To find the biaxial strain in the (0001) plane that brings the density of Si7GeSn2 (R3m) to 3.40 g/cm³ (within 0.02 g/cm³), a series of rev-vdW-DF2 calculations was run in CP2K. Runs are available only at -3, -1.5, 0, +1.5 and +3 %.

Starting at 0 % yields 3.56 g/cm³. So far the value is too high, and stretching a crystal usually lowers its density. On that basis +3 % is next. Outcome: 3.39 g/cm³. That is within tolerance of the target, so the search stops here. For reference, interpolation gives about +2.82 % as the setting for exactly 3.40 g/cm³.